# Search over strain along [100] under uniaxial stress for a prescribed mean nearest-neighbour distance of Zr2TaN3 (I4/mmm)

Using VASP 6.6.1 with r2SCAN, we determined which strain along [100] under uniaxial stress brings the mean nearest-neighbour distance of Zr2TaN3 (I4/mmm) to 2.2270 Å, allowing a deviation of 0.0004 Å. Runs are available at 0, +1.5, +3 and +4.5 % and at no other settings.

A calculation at 0 % gives a value of 2.2325 Å. Since the first run was made at an extreme setting and the value obtained was too high, the remaining settings all lie on one side. Of these, +1.5 % is the next, and it gives 2.2298 Å. A straight line through the last two runs reaches the target at about +3.1 %. The nearest available setting is +3 %, which gives 2.2271 Å. This meets the target within the tolerance, and the search is therefore complete.